Tuning the volume per atom of Na2PdC2 (P-3m1) by pressure

For Na2PdC2 (P-3m1), we look for the pressure that brings the volume per atom to 16.0 Å³, allowing a tolerance of 0.2 Å³. Each run is a calculation with PBEsol in GPAW 26.7.0. It is worth stating the constraint explicitly: the only settings available for runs are 0, 2.5, 5 and 10 GPa.

We begin at 2.5 GPa and obtain 16.7 Å³. The value so far is too high. Since pressure lowers the volume per atom, the next setting should lie on the side this indicates, and so we take 10 GPa, which gives 14.8 Å³.

The straight line through the two most recent results crosses the target close to 5.3 GPa. So we run at 5 GPa, the nearest setting, and get 15.9 Å³. The result is close enough to the target of 16.0 Å³, and no further runs are needed.